The biaxial strain in the (010) plane at which YAl2GaN4 (Cmmm) attains a chosen mean nearest-neighbour distance

We next determine the biaxial strain in the (010) plane that gives YAl2GaN4 (Cmmm) a mean nearest-neighbour distance of 2.12 Å, within 0.01 Å, through a series of PET-OMAD-S calculations in UPET 0.3.1. Runs are available at 0, +1.5, +3 and +4.5 % and at no other settings.

A first run at +4.5 % returns 2.04 Å.

Because the first run was already at a limit of the range and came out too low, the remaining choices all fall on one side. +3 % was next in line and produced 2.06 Å.

The last step went the right way but not far enough, so we continued to +1.5 %. This gives 2.10 Å.

The result moved toward the target without reaching it, so the next run goes further, to 0 %. It yields 2.12 Å.

This meets the target of 2.12 Å within the tolerance, which concludes the search.